Our target is a volume per atom of 22.04 Å³ for ZrS2 (P2_1/c), within 0.20 Å³. We vary the share of S replaced by Se and calculate each setting with r2SCAN in the unnamed code. The answer has to come from a fixed set of settings, because runs are possible only at 0, 37.5, 62.5, 75 and 100 %.

Our first setting is 0 %. It gives 20.71 Å³. Our first choice is the setting at one end of the range, and the result is too low. Only one side is left to search. We continue with 37.5 %, which gives 21.93 Å³. This hits the target. The answer is 37.5 %, with 21.93 Å³.